The objective was a lattice parameter b of 12.8974 Å (tolerance 0.0100 Å) for Ta2O5 (Cmmm), adjusted through the share of Ta replaced by Pd. Runs were done in MACE with MACE-MPA-0+D3(BJ). Runs were possible only at 0, 8.33, 12.5 and 25 %.

The starting point was 12.5 %. The result was 13.0333 Å. The result exceeded the target, and a single run did not show which way to go. A second run at 0 % gave 13.1063 Å. Since the step had gone the wrong way, the next run was made at 25 %, giving 12.8984 Å. That value lay within the tolerance, and the search was closed.